To find the biaxial strain in the (0001) plane giving GaS (P6_3/mmc) a minimum direct gap of 1.745 eV (tolerance 0.030 eV), a series of LDA calculations was run in CP2K 2026.2. Settings other than -2.25, -1.5, -0.75 and 0 % cannot be run.

At 0 %, the calculated value is 1.569 eV.

Starting from an end setting gave a result that is too low. The search therefore proceeds in the one direction left open, to −0.75 %, where the result is 1.764 eV. The deviation from the target is within the tolerance, which ends the search.